Finding the share of Sn replaced by Ge that gives CdSnAs2 (I-42d) the wanted lattice parameter a

At what share of Sn replaced by Ge does the lattice parameter a of CdSnAs2 (I-42d) come to 8.566 Å, within 0.010 Å? This is settled by calculations with UPET using PET-MAD-S 1.6. Only the settings 0, 25, 50, 75 and 100 % are accessible to the calculations, which restricts the comparison to these points.

At 100 %, the initial calculation yields 8.466 Å.

A value that is too low at the very end of the range leaves only the settings on one side to be tried, and the search accordingly moved to 50 %, where the result was 8.572 Å.

Since this meets the target of 8.566 Å within the tolerance, the search ended here, having required two runs in all.